Aim: among 11 crystals of 5 elements, find one with an estimated Vickers hardness of 5.6 GPa (tolerance 0.1 GPa). Each candidate is calculated in turn with PET-OMat-S, using UPET. Previously calculated volume per atom per candidate:

| candidate | volume per atom (Å³) |
|---|---|
| AlGaIn2Sb3As (Pmm2) | 31.52 |
| Al3Ga3As2PN3 (P31m) | 16.68 |
| Al2GaInSbAs3 (Pm) | 26.63 |
| AlIn5SbAs4P (Pm) | 29.03 |
| Al3Ga2InAs5P (Cm) | 24.06 |
| AlGa2In3As3P3 (P31m) | 25.09 |
| AlGa3In4As4P4 (P1) | 24.98 |
| Al2In3BSb3P3 (P31m) | 26.05 |
| AlGa2In2As4P (Cm) | 25.28 |
| Al2GaInSb3As (Pm) | 29.99 |
| AlIn4BAs5P (Cm) | 25.03 |

Past results for crystals of 5 elements: where the volume per atom is larger, the estimated Vickers hardness is mostly lower. Choosing candidates on that basis.

1. For AlGa3In4As4P4, taken first, the calculated estimated Vickers hardness is 5.2 GPa.
2. Too low, so next a crystal with a smaller volume per atom: Al3Ga2InAs5P (volume per atom 24.06 Å³), which gives 5.7 GPa.

Match found: this is the crystal that was looked for. Search closed.